The question considered here is which pressure brings the lattice parameter b of Ba3Ti2SnO9 (Cmmm) to 17.059 Å, to within 0.010 Å. It is answered by calculations in VASP with r2SCAN. Runs were possible at 0, 2.5, 5 and 10 GPa only, and the discussion below is confined to these settings.

At 0 GPa, the initial calculation yields a value of 17.143 Å. At 2.5 GPa, the calculation gives 17.063 Å. This setting was selected because the preceding value was too high and because pressure usually shortens the lattice parameters. As this value is within the tolerance of the target, the search is concluded, having required two runs in total.